### Tuning the isotropic strain to reach a chosen band gap for SrTiO3 (cubic perovskite)

Task: find the isotropic strain that gave SrTiO3 (cubic perovskite) a band gap of 1.93 eV, to within 0.01 eV. The calculations were done with LDA in the unnamed plane-wave code. Only -3, -2.4, -1.8, -1.2, -0.6 and 0 % were open to calculation, so the answer had to be chosen from among these values.

Starting at 0 %, we found 1.85 eV.

With the first run at the end of the available range and its result too low, every remaining candidate lay on one side. We took -0.6 % next and obtained 1.88 eV.

According to a straight line through the two latest points, the target lay near -1.60 %. A run at -1.8 %, as close to this as possible, gave 1.94 eV.

With the result inside the tolerance around the target of 1.93 eV, the search finished after three runs.